The task is to find the pressure at which AlB7N8 (Fmm2) has a lattice parameter b of 12.0912 Å, to within 0.0300 Å. Calculations with PET-OMAD-S+D3(BJ), performed in UPET, provide the answer. Each run must use one of the following settings: 0, 0.5, 1 and 2 GPa.

Starting at 0 GPa, the value comes out as 12.6448 Å.
The value obtained so far is too high. Since pressure usually shortens the lattice parameters, the next run uses 1 GPa, which gives 12.3259 Å.
According to a straight line through the last two points, the target lies at roughly 1.74 GPa. At 2 GPa, the nearest available setting, the value is 12.0797 Å.
The result falls within the tolerance, and the search stops after three runs.